### Reaching a target formation energy in SiS2 (single layer) by varying the share of S replaced by Se

Which share of S replaced by Se gives SiS2 (single layer) a formation energy of -0.468 eV/atom, within 0.010 eV/atom? We find out by calculation with PET-OMAD-S in UPET 0.3.1. Runs are available only at 0, 12.5, 50, 75 and 100 %.

The search starts at 12.5 %, which gives -0.638 eV/atom.

We are below the target. To learn the direction, a second run is needed. At 75 % it gives -0.469 eV/atom.

This falls within the tolerance. No further runs are needed.